Strain along [0001] under uniaxial stress needed for a given minimum direct gap in GaAs (wurtzite)

Calculations with r2SCAN, run in GPAW, were used to find the strain along [0001] under uniaxial stress that brings the minimum direct gap of GaAs (wurtzite) to 0.88 eV, allowing a deviation of 0.01 eV. For this question the available runs cover -0.75, 0, +0.75 and +1.5 % only.

The first run, at 0 %, gives 0.96 eV. The value lies above the target. With only one point it is unclear in which direction to move, so the next run is at +1.5 %. It gives 0.80 eV. Taking a straight line through the previous two runs, the target falls at about +0.75 %, and the closest setting that can be used, +0.75 %, produces 0.88 eV. This result lies within the tolerance, and the search ends.